The question addressed here is at which pressure the lattice parameter a of ZrTaPb2O6 (P4/mmm) reaches 5.8185 Å, within 0.0060 Å. It is answered by optB88-vdW calculations in CP2K 2026.2. Runs can be performed at 0, 4, 8 and 12 GPa and at no other settings.

Starting at 0 GPa, the calculation returns 5.8612 Å. The current value is too high. It is known that pressure usually shortens the lattice parameters. The search therefore moves to 8 GPa, which yields 5.7772 Å. From a linear estimate based on the last two runs, the target lies at about 4.1 GPa. The next run is therefore made at 4 GPa, the nearest available setting, and gives 5.8171 Å. The target, 5.8185 Å, is thus reached within the tolerance after three runs.